Finding the share of Si replaced by Ge that gives Si (diamond) a set density

For Si (diamond), the share of Si replaced by Ge that gives a density of 5.339 g/cm³, within 0.100 g/cm³, is sought with r2SCAN calculations in the unnamed plane-wave code. Available settings for runs: 0, 25, 50, 87.5 and 100 %, and none in between.

At 25 %, the result is 3.143 g/cm³. This is below the target. To find the direction, a second run follows at 0 %, giving 2.312 g/cm³. On a straight line through the last two points, the target lies at about 91 %. A run at the nearest setting, 87.5 %, gives 4.963 g/cm³. A linear estimate from the last two runs puts the target near 100 %. The closest setting, 100 %, yields 5.279 g/cm³. That is close enough to 5.339 g/cm³, within tolerance, so no further run is made.

The runs above, in sequence:

| share replaced (%) | density (g/cm³) |
|---|---|
| 25 | 3.143 |
| 0 | 2.312 |
| 87.5 | 4.963 |
| 100 | 5.279 |